Runs with HSE06@PBE in GPAW 26.7.0 are used to find the thickness of a film with (0001) faces at which BeF2 (P3_121) reaches a minimum direct gap of 9.460 eV. A deviation of up to 0.003 eV is accepted. The structures used here come from an earlier relaxation with r2SCAN. Calculations are available only at 5.3, 7, 8.8 and 10.6 Å.

A first calculation at 8.8 Å yields 9.454 eV. This is below the target. A second point is needed to see the trend. At 7 Å the value is 9.462 eV. The tolerance is met. The search took two runs in total.